## Which of the crystals that contain oxygen meets the volume per atom target

Goal: find which of 12 crystals that contain oxygen has a volume per atom of 11.91 Å³, within 0.20 Å³. The volume per atom is calculated for one candidate at a time with PBEsol in VASP. The table gives the mean atomic mass of each candidate, known in advance.

| candidate | mean atomic mass (u) |
|---|---|
| MgPdO2 (R-3m) | 40.68 |
| BaTaNO2 (P4/mmm) | 72.86 |
| LiGaCo2O4 (C2/m) | 32.32 |
| Rb3KHg2O4 (Amm2) | 76.07 |
| BaSrHfSnO6 (P4/mmm) | 61.81 |
| K2TaNbO6 (C2) | 44.80 |
| SrCaTiPbO6 (I-4) | 47.88 |
| PNO (I2_12_12_1) | 20.33 |
| NbAlO2 (R-3m) | 37.97 |
| La2ScAlO6 (P4/mbm) | 44.58 |
| Y2Ta2O9 (C2/m) | 52.59 |
| ZrTiGe2O6 (R3m) | 38.03 |

For crystals that contain oxygen, earlier calculations found a larger volume per atom mostly where the mean atomic mass is higher. The next candidate is picked on that basis. The first candidate is SrCaTiPbO6. Its volume per atom comes out as 12.80 Å³. Since the value is too high, K2TaNbO6 is tried next for its lower mean atomic mass of 44.80 u. It gives 15.67 Å³. For K2TaNbO6 the value moved away from the target, against the rule of thumb. The mean atomic mass alone does not decide, and the search continues. Since the value is too high, LiGaCo2O4 is tried next for its lower mean atomic mass of 32.32 u. It gives 9.37 Å³. Following a straight line through the last two results, a mean atomic mass of about 37.35 u should fit. NbAlO2, with 37.97 u, is the nearest remaining and gives 10.45 Å³. A straight line through the last two results puts the target at a mean atomic mass of about 45.61 u. Of those left, La2ScAlO6 comes nearest (44.58 u) and gives 11.86 Å³. Close enough to 11.91 Å³, so this crystal is the one looked for.